I search for the biaxial strain in the (001) plane that brings the volume per atom of HfSi2SnO8 (I-4m2) to 10.92 Å³ ± 0.01 Å³, calculating with MACE-MPA-0 in MACE. Runs are available at -1.5, -1, -0.5 and 0 % and at no other settings.

The first run, at -1.5 %, gives 10.77 Å³. The value so far is too low. Since stretching a crystal usually gives it more volume, I moved to -0.5 %, which gives 10.92 Å³. It matches the target of 10.92 Å³ within the tolerance. Search complete.